### Strain along [001] under uniaxial stress as a control on the density of Ta2W3CN4 (Amm2)

Calculations with PBEsol in the unnamed plane-wave code serve to locate the strain along [001] under uniaxial stress at which Ta2W3CN4 (Amm2) reaches a density of 15.681 g/cm³, within 0.007 g/cm³. Only the settings -0.5, 0, +0.5 and +1 % were available for the runs.

A first run is made at +0.5 % and gives 15.725 g/cm³. So far the result is too high, and because stretching a crystal usually lowers its density, the search moves to +1 %. There the calculation gives 15.680 g/cm³. Here the target of 15.681 g/cm³ is met within the tolerance, after two runs in total. Exactly 15.681 g/cm³ would, by interpolation between the runs, correspond to about +0.989 %.